The aim here is to find, among 11 crystals that contain aluminium, one with a formation energy of -0.55 eV/atom to within 0.06 eV/atom. Each candidate gets its own PBE calculation in VASP, one after the other. Below is the mean atomic mass for every candidate, known before the search starts.

\begin{tabular}{lr}
\hline
candidate & mean atomic mass (u) \\
\hline
LuScAlN3 (I4mm) & 48.2 \\
Al2BiSb (I-42d) & 96.2 \\
AlGa (R-3m) & 48.4 \\
BaZrAl2O6 (Imm2) & 37.9 \\
Al5Ni2 (R-3m) & 36.0 \\
YSc4AlN6 (Cm) & 31.6 \\
Al5As2PN2 (R3m) & 34.4 \\
YScAlN3 (I4mm) & 33.8 \\
AlB5N6 (P3m1) & 13.8 \\
AlInCu2S4 (P-3m1) & 49.6 \\
Al4Ga3As7 (R3m) & 60.1 \\
\hline
\end{tabular}

Earlier results for crystals that contain aluminium show that those with a higher mean atomic mass mostly have a higher formation energy. We use this to guide the choice.

The search opens with Al4Ga3As7. Its formation energy is -0.43 eV/atom. The value is too high, so we went for AlInCu2S4, which has a lower mean atomic mass of 49.6 u. It gives -0.52 eV/atom. This is the one we were looking for, found after two runs.